In2PI (P3m1): setting the lattice parameter a by varying the pressure

For In2PI (P3m1), the pressure is sought at which the lattice parameter a comes to 3.934 Å (within 0.007 Å). Calculations with PBE+D3(BJ) in GPAW were used for this. It should be kept in mind that calculations are possible at 0, 1.5, 3, 4.5 and 6 GPa and at no other settings.

A first calculation was made at 0 GPa, giving 4.083 Å. The value so far is too high. Since pressure usually shortens the lattice parameters, the next run uses 1.5 GPa, which gives 4.035 Å.

The linear estimate based on the last two points is about 4.7 GPa. Since 4.5 GPa is the nearest setting that can be used, it was run next and yields 3.968 Å. A linear estimate from the last two runs puts the target at about 6.0 GPa. The closest setting available, 6 GPa, was used and gives 3.936 Å. The result is close enough to the target of 3.934 Å, and four runs were needed in total.